Target: a mean nearest-neighbour distance of 2.5811 Å, within 0.0200 Å. Candidates: 11 crystals that contain tin. Method: AM05 in VASP, one calculation at a time. For each candidate the mean atomic mass is available in advance:

```
candidate,structure,mean atomic mass (u)
ZrSn3S8,R-3m,58.65
MnAl2FeSn2,P-4m2,67.03
SiGe4Sn3,Fmm2,84.34
ZrGeSn2O8,Pmm2,44.11
AgSn3,I4/mmm,116.00
Sr2HfSnO6,I4/m,56.84
Si5Ge6Sn,C2,57.91
FeIr2Sn3,Cmmm,132.74
Cs2SnCl6,Fm-3m,66.36
CdSnAs2,I-42d,95.24
NaSnP,P6_3mc,57.56
```

In crystals that contain tin, the mean nearest-neighbour distance is mostly larger where the mean atomic mass is higher. Earlier results show this, and we use it to choose. First candidate: Cs2SnCl6, giving 2.7486 Å. Too high. Next comes a crystal with a lower mean atomic mass, Sr2HfSnO6 (56.84 u). Result: 2.1670 Å. The value falls short. The choice moves to a higher mean atomic mass: ZrSn3S8, at 58.65 u. It gives 2.5731 Å. ZrSn3S8 gives 2.5731 Å. This meets the target of 2.5811 Å. The search took three runs.